### Screening crystals of space group R3m that contain oxygen for a given minimum direct gap

To find which of 9 crystals of space group R3m that contain oxygen has a minimum direct gap of 2.725 eV within 0.200 eV, we run r2SCAN calculations in VASP 6.6.1, one candidate at a time.

Each candidate's mean nearest-neighbour distance has been calculated before, and the values are gathered here.

| candidate | mean nearest-neighbour distance (Å) |
|---|---|
| AlInCdO4 | 1.9959 |
| CaSnO2 | 2.1689 |
| LiNO3 | 1.4058 |
| LiCNO | 1.4345 |
| LiHO | 1.2934 |
| TiSnPb2O6 | 2.0793 |
| MgAlGaO4 | 1.9241 |
| AlInO3 | 1.9353 |
| KGeAsO | 2.0978 |

Among crystals of space group R3m that contain oxygen, earlier results indicate that the mean nearest-neighbour distance and the minimum direct gap tend to move in opposite directions. This is used to guide the choice.

The search opens with TiSnPb2O6, and its minimum direct gap is 3.134 eV. Too high, so a larger mean nearest-neighbour distance is called for. The next choice is CaSnO2, at 2.1689 Å, and it yields 2.741 eV. That settles it: this is the crystal the search set out to find.